At which share of Sn replaced by Si does the volume per atom of GeSn (Fmmm) reach 20.74 Å³, within 0.30 Å³? We answer this with MACE-MPA-0 calculations in MACE. The choice of settings is limited to 0, 25, 50, 75 and 100 %.

A first run at 75 % returns 18.99 Å³. Since the value is too low and the direction is unknown, we try 25 %. This gives 22.34 Å³. The linear estimate from the last two runs is about 49 %. We use the closest setting, 50 %, and get 20.80 Å³. This meets the target of 20.74 Å³ within the tolerance, and the search stops.